**Finding the biaxial strain in the (001) plane that gives Ca3La3Sn2 (Pmmm) the wanted mean nearest-neighbour distance**

The question is at which biaxial strain in the (001) plane the mean nearest-neighbour distance of Ca3La3Sn2 (Pmmm) comes to 3.355 Å, within 0.010 Å. It is settled by PBEsol calculations run in GPAW 26.7.0. Runs are possible only at -4.5, -3, -1.5 and 0 %.

A first calculation at 0 % yields 3.475 Å.

Next run: -1.5 %, chosen because the value is too high and stretching a crystal usually moves its atoms apart. It gives 3.438 Å.

The last two runs give a linear estimate of about -4.9 %. Nearest available: -4.5 %, with 3.333 Å.

The target lies between the results at -4.5 % and -1.5 %, so the next run is at -3 %, between them. It gives 3.386 Å.

Neither -4.5 % nor -3 % is within the tolerance, although 3.355 Å falls between their results and no available setting lies between them. Best: -4.5 %, 3.333 Å. Interpolating linearly gives about -3.9 %.